# Which biaxial strain in the (100) plane gives the wanted mean nearest-neighbour distance for MoTeSe (Cm)

Target: a mean nearest-neighbour distance of 2.6017 Å for MoTeSe (Cm), within 0.0006 Å. The setting to vary is the biaxial strain in the (100) plane. All runs use rev-vdW-DF2 in VASP. Only -1.5, -1, -0.5 and 0 % can be used. Other settings are not available for runs.

A first calculation at 0 % gives 2.6057 Å.

So far the result is too high. Since stretching a crystal usually moves its atoms apart, the search moves to -0.5 %. That run gives 2.6027 Å.

The change helped but was not enough. A run further on, at -1.5 %, gives 2.5969 Å.

The target lies between the results at -1.5 % and -0.5 %. The next run is at -1 %, between them. It gives 2.5998 Å.

No available setting reaches 2.6017 Å within the tolerance. The target lies between the results of -1 % and -0.5 %, which are neighbours. Of these, -0.5 % is closer, at 2.6027 Å. The line joining the two results meets the target at about -0.67 %.